The question considered here is which share of Sn replaced by Al brings the lattice parameter c of TiWSn4 (Fdd2) to 18.4409 Å, to within 0.0300 Å. It is answered by calculations in Quantum ESPRESSO with PBEsol. Runs were possible at 0, 25, 50 and 75 % only, and the discussion below is confined to these settings.

A first run is made at 0 %, yielding 18.8492 Å.

With the initial run placed at the end of the range and its result lying above the target, every remaining candidate setting lies on a single side. Of these, 50 % is taken next, and it gives 18.4601 Å. As this value is within the tolerance of the target, the search is concluded, having required two runs in total.